Target strain normal to the plane for MgIn (P4/mmm): search over biaxial strain in the (110) plane

We search for the biaxial strain in the (110) plane that brings the strain normal to the plane of MgIn (P4/mmm) to -1.1 %, allowing 0.2 %, using PBE in VASP. Only the settings -2, -1, +1 and +2 % can be computed, and the search is restricted to them.

At +1 %, the first result is -0.6 %.

The value so far is too high. Since a crystal that is stretched in a plane usually gets thinner across it, the next run moves to +2 %. It gives -1.1 %.

That meets the target of -1.1 % within the tolerance. The search ends after two runs.